## Search for the strain along [11-20] under uniaxial stress that gives AlBPN (P-6m2) the wanted mean nearest-neighbour distance

Using GPAW 26.7.0 with PBE+D3(BJ), a series of runs for AlBPN (P-6m2) was made to locate the strain along [11-20] under uniaxial stress that gives a mean nearest-neighbour distance of 1.795 Å to within 0.002 Å. Only the settings -4.5, -3, -1.5 and 0 % were accessible in the calculations.

The search begins at -1.5 %, where the result is 1.815 Å.

It is known that stretching a crystal usually moves its atoms apart. With the current value too high, -4.5 % is chosen next and yields 1.794 Å. That is close enough to 1.795 Å, and the search concludes after two runs.